Setting the volume per atom of In2Ge2O7 (C2/m) through the pressure

The goal is a volume per atom of 12.10 Å³ for In2Ge2O7 (C2/m), within 0.05 Å³. We look for the pressure that gives it. The runs use PBEsol in the unnamed plane-wave code. There are runs at -2, 0, 0.7, 1.5, 3, 7.5 and 10 GPa. Those are the only settings we can use.

Start with −2 GPa. The value comes out at 13.20 Å³. The value came out too high. What we know is that pressure lowers the volume per atom. So 0.7 GPa is the sensible next step. It gives 12.94 Å³.

Draw a straight line through the last two runs. It hits the target at about 9.42 GPa. The nearest setting we can use is 10 GPa, and it gives 12.13 Å³. That is close enough to the target. The search took three runs.